Calculations with PBEsol in the unnamed plane-wave code are performed on one candidate at a time to find which of 11 crystals that contain titanium has a phonon-limited resistivity at 300 K of 20.88 μΩ cm, within 0.70 μΩ cm.

As a starting point, the Drude plasma energy of each candidate, as determined in earlier calculations, is shown below.

```
candidate,Drude plasma energy (eV)
TiTa2N3 (Amm2),3.413
TiMoGe2 (P4mm),5.065
TiGa3 (I4/mmm),4.666
TiTa2C3 (I4/mmm),6.748
HfTi2C2N (I4mm),5.032
Ti2GaCu (I4/mmm),4.908
TiTa2C3 (P-3m1),6.663
TiGeSb (P4/nmm),4.000
ZrTi2N3 (I4/mmm),6.638
TiMo3 (Fm-3m),7.529
TiMoC (I4_1md),3.024
```

Earlier results indicate that, within crystals that contain titanium, the phonon-limited resistivity at 300 K mostly falls as the Drude plasma energy rises: those with a higher Drude plasma energy have a lower phonon-limited resistivity at 300 K. The search was directed on this basis.

1. The search is begun with TiMoGe2, giving 15.26 μΩ cm.
2. This result is too low, so a crystal with a lower Drude plasma energy is taken next: TiGa3, with a Drude plasma energy of 4.666 eV. It gives 11.73 μΩ cm.
3. Against the expected trend, TiGa3 gives a value further from the target. Evidently the Drude plasma energy is not the sole factor, and further candidates are examined. To raise the result, a crystal with a lower Drude plasma energy is selected: TiGeSb (4.000 eV). Its calculation yields 21.36 μΩ cm.

The target of 20.88 μΩ cm is reached by TiGeSb, which gives 21.36 μΩ cm.